We want to find the strain along [11-20] under uniaxial stress that brings the uniaxial stress of PtMoS4 (P-6m2) to 0.976 GPa, with a tolerance of 0.200 GPa, using PBE+D3(BJ) calculations in VASP. We are restricted to the settings -1.6, -0.8, +0.8 and +1.6 %, and no other runs can be performed.

Our first run is made at +1.6 %, and it gives 1.755 GPa.

So far the value is too high. Since more stretching needs more tensile stress, the next setting should lie on the side that corrects this, and we therefore try −0.8 %, which gives −0.805 GPa.

A linear estimate from the last two points puts the target at roughly +0.87 %, so the next run is at +0.8 %, the nearest setting we can use. It yields 0.868 GPa.

The result lies within the tolerance, and the search for 0.976 GPa is complete after three runs.